For TiO2 (rutile), which biaxial strain in the (001) plane gives a maximum zone-centre phonon frequency without LO shift of 793.3 cm⁻¹, within 3.0 cm⁻¹? We answer this with calculations in VASP 6.6.1, using PBEsol. Calculations can be run only at the following settings: 0, +1.2, +2.4 and +3.6 %.

The search starts at +1.2 %. The result there is 772.4 cm⁻¹. The result falls short of the target, but it does not tell us which way to go. A second run at +3.6 % gives 732.3 cm⁻¹. Drawing a straight line through the last two results, we expect the target at about -0.1 %. The nearest setting we can use is 0 %. It gives 794.0 cm⁻¹. This is within the tolerance of the target, and the search is complete.